For TaAgW3 (Cm), I searched for the pressure that gives a lattice parameter b of 4.548 Å, within 0.003 Å. The runs used PBEsol in VASP. At the moment the only settings I can compute are 0, 2.5, 5 and 7.5 GPa.

The first run, at 2.5 GPa, gives 4.539 Å. Right now the value is too low. Since pressure usually shortens the lattice parameters, I moved to 0 GPa. The value there is 4.554 Å. The search ends without a match. The results for 0 GPa and 2.5 GPa bracket 4.548 Å, and there is no setting between these two. Still, neither is close enough. I would report 0 GPa, which gives 4.554 Å and is the closer of the two. A linear estimate puts the crossing at about 1.0 GPa.